The goal is a crystal with a maximum zone-centre phonon frequency without LO shift of 305 cm⁻¹. A deviation of up to 40 cm⁻¹ is accepted. There are 12 crystals of four elements to choose from. We calculate them one by one with PET-OMAD-S in UPET.

Earlier calculations provide the mean nearest-neighbour distance for each candidate, as listed in the table.

```
candidate          mean nearest-neighbour distance (Å)
ZrHfRe2Si2 (Amm2)                                 2.57
ZrTiSi2Ge2 (C2)                                   2.64
Ba2NiPtS6 (P3m1)                                  2.49
ZnSnPbS3 (I4mm)                                   2.46
Hf3Si2GeN8 (Pm)                                   1.85
Mg2GeSnP4 (I-4)                                   2.41
CaMg2BiN (P4/mmm)                                 2.44
NaSeCN (R3m)                                      1.69
ZrSi3Ge2C2 (Cmm2)                                 2.05
ZrTaW2N4 (R-3m)                                   2.17
CaMgC2O6 (R-3)                                    1.48
MgZrAl4N6 (Cm)                                    1.91
```

In earlier results for crystals of four elements, the mean nearest-neighbour distance and the maximum zone-centre phonon frequency without LO shift mostly move in opposite directions. A larger mean nearest-neighbour distance thus points to a lower maximum zone-centre phonon frequency without LO shift. This guides the choice.

The search begins with Hf3Si2GeN8, which gives a maximum zone-centre phonon frequency without LO shift of 941 cm⁻¹.

This is too high. So a crystal with a larger mean nearest-neighbour distance is next: Mg2GeSnP4, with a mean nearest-neighbour distance of 2.41 Å. It gives 370 cm⁻¹.

By a straight line through the last two results, the target needs a mean nearest-neighbour distance of about 2.47 Å. We pick ZnSnPbS3, whose mean nearest-neighbour distance of 2.46 Å is closest. It gives 322 cm⁻¹.

This meets the target of 305 cm⁻¹, so the search ends here.